The goal is a film height of 2.58 Å for PtSeS (single layer), within 0.01 Å. The setting varied is the biaxial strain in its plane. Calculations use PET-OMat-S in UPET. Only the settings 0, +1, +2 and +3 % are available for runs.

Run one uses 0 %. It yields 2.63 Å. The first run used the setting at one end of the range, and its value is too high. Only settings on one side of it remain. The next run uses +2 %. It gives 2.54 Å.

A linear estimate from the last two runs puts the target near +1.1 %. The closest setting that can be used is +1 %. It gives 2.58 Å. This meets the tolerance. The workflow ends the search.